## Search among crystals that contain phosphorus for a prescribed density

Target: a density of 6.06 g/cm³ within 0.10 g/cm³, among 11 crystals that contain phosphorus. Each candidate was calculated individually with PBEsol using VASP.

For all candidates, the mean atomic mass is already known and is given in the following table.

| candidate | structure | mean atomic mass (u) |
|---|---|---|
| Na4Zn4Sb2AsP | I4mm | 58.6 |
| Al4SbAsP2 | I-4 | 45.8 |
| P2S5 | Fdd2 | 31.7 |
| InPd2P | Pmn2_1 | 89.7 |
| CoP4 | Immm | 36.6 |
| Al5GaP3N3 | P3m1 | 28.3 |
| Ba2ZrHfP4 | P4mm | 83.5 |
| GaIn3P4 | Amm2 | 67.3 |
| Sc2SbP | P4/mmm | 60.7 |
| Cd6AsP3 | R-3m | 84.2 |
| Sr6BiPN2 | Fm-3m | 79.4 |

Among crystals that contain phosphorus, a higher mean atomic mass has mostly gone with a higher density in earlier results, and the selection was made accordingly.

For Sr6BiPN2, the first candidate, the calculated density is 4.97 g/cm³.

The value lies below the target. InPd2P, whose mean atomic mass is higher at 89.7 u, was calculated next and gives 9.07 g/cm³.

The linear estimate from the last two results is a mean atomic mass of about 82.1 u. The closest remaining candidate is Ba2ZrHfP4, with 83.5 u, and it yields 5.03 g/cm³.

Linear estimate: a mean atomic mass of about 85.1 u. Nearest remaining candidate: Cd6AsP3, with 84.2 u. Result: 5.87 g/cm³.

The search was stopped after four runs. According to the results so far and the rule used to select candidates, the sought crystal should have a mean atomic mass in the range 84.2 u to 89.7 u. No untried candidate lies in this range, and the closest value obtained was 5.87 g/cm³, for Cd6AsP3.